At what biaxial strain in the (0001) plane does the maximum zone-centre phonon frequency without LO shift of SrBiAsO6 (P312) come to 691.1 cm⁻¹, to within 2.0 cm⁻¹? I looked for it with HSE06, run in the unnamed plane-wave code. At the moment the only settings I can compute are -2.4, -1.2, 0, +1.2 and +2.4 %.

I started at −2.4 %. That gives 702.0 cm⁻¹. Since the first run already used a setting at the end of the range, there was nowhere to go but back. Its value had been too high. I moved to −1.2 %. That run gives 692.1 cm⁻¹. This one is within the tolerance. The search is finished.